Screening crystals of space group Pmm2 by minimum direct gap

Using VASP 6.6.1 with LAK, we calculate the minimum direct gap of 17 crystals of space group Pmm2, one at a time, looking for a value of 1.2 eV within 0.1 eV. Structural relaxation was done beforehand, with PBEsol. The following table gives the known mean atomic mass for each candidate.

```
candidate,mean atomic mass (u)
Sr2HfTiO6,49.76
Sr2TiSnO6,43.78
GaInAsP,72.61
LiScHf2O6,50.49
Nb2AgBiO6,59.87
Ca2LaTaO6,49.60
AlGaSbAs,73.35
Ti2AlAuO6,41.57
Nb2AuBiO6,68.78
HfTiPb2O6,73.68
ZrTiPb2O6,64.95
CuAuIBr,116.83
Ba2HfTiO6,59.70
AlGa5As6,68.76
BaZr2PbO6,62.30
SrMgHfTiO6,43.43
RbYTeO,79.49
```

Among crystals of space group Pmm2, a higher mean atomic mass has mostly gone with a smaller minimum direct gap in earlier results. This helps us decide which candidate to try.

1. The search begins with LiScHf2O6, for which the result is 3.9 eV.
2. The value lies above the target, and the next choice is therefore RbYTeO, with a higher mean atomic mass of 79.49 u. Its result is 0.4 eV.
3. A linear estimate from the last two results suggests a mean atomic mass of about 72.86 u. Among those left, GaInAsP is nearest, with 72.61 u. Its result is 1.2 eV.

That is within the tolerance, so the search ends here after three runs.